For Al3Ni2 (P-3m1), we look for the pressure that gives a c-axis Drude plasma energy of 4.544 eV, accepting a deviation of 0.004 eV. The runs are done with the unnamed plane-wave code at the r2SCAN level. For this question, only the settings 0, 2, 4 and 6 GPa are open to us in the runs.

We begin with 0 GPa, which yields 4.465 eV. Because the opening run was made at an extreme setting and already gave a value that is too low, the search can only move in one direction. We continue with 2 GPa, which yields 4.477 eV.

Right direction, not far enough. A run at 6 GPa gives 4.546 eV. The target is reached within the tolerance after three runs, and the search is complete.